Among 14 crystals that contain rubidium, I searched for one whose mean nearest-neighbour distance equals 2.356 Å to within 0.050 Å, using PBE calculations in VASP, one candidate at a time.

I used the already known mean atomic masses of the candidates, collected in the following table.

<table>
<tr><th>candidate</th><th>mean atomic mass (u)</th></tr>
<tr><td>Rb2Pb2H5Br (P4/mmm)</td><td>67.0</td></tr>
<tr><td>CsRbHfCl6 (F-43m)</td><td>67.7</td></tr>
<tr><td>Rb3NaO12 (I-42m)</td><td>29.5</td></tr>
<tr><td>Rb2SrPbBr6 (P2_1/c)</td><td>94.5</td></tr>
<tr><td>CsRbSc2Se4 (C2/m)</td><td>78.0</td></tr>
<tr><td>RbLiTa2O6 (R3m)</td><td>55.0</td></tr>
<tr><td>RbLaAl2Ge2 (Pmm2)</td><td>70.6</td></tr>
<tr><td>Rb2ZrCl6 (Fm-3m)</td><td>52.8</td></tr>
<tr><td>Rb8SeS3 (Pm-3m)</td><td>71.6</td></tr>
<tr><td>Rb2CdSnBr6 (P4/mmm)</td><td>88.1</td></tr>
<tr><td>CsRb3H2Br2 (I4/mmm)</td><td>68.9</td></tr>
<tr><td>Rb2GeF6 (Fm-3m)</td><td>39.7</td></tr>
<tr><td>RbIn2MoF6 (Fm-3m)</td><td>52.5</td></tr>
<tr><td>Rb2Cd8As3P3 (P2/m)</td><td>86.7</td></tr>
</table>

Among crystals that contain rubidium, a higher mean atomic mass has mostly gone with a larger mean nearest-neighbour distance in earlier results, and I chose candidates accordingly.

Starting with CsRbSc2Se4, I obtain 2.938 Å. To bring the result down, I turned to Rb2ZrCl6, which has a lower mean atomic mass of 52.8 u. Its result is 2.751 Å. Since the result exceeds the target, the next candidate has a lower mean atomic mass. I took Rb2GeF6 (39.7 u) and obtained 2.120 Å. The value is below the target. Moving to a higher mean atomic mass, I calculated RbIn2MoF6, whose mean atomic mass is 52.5 u, and found 2.375 Å. That is within the tolerance of the target, and I stopped the search at this crystal.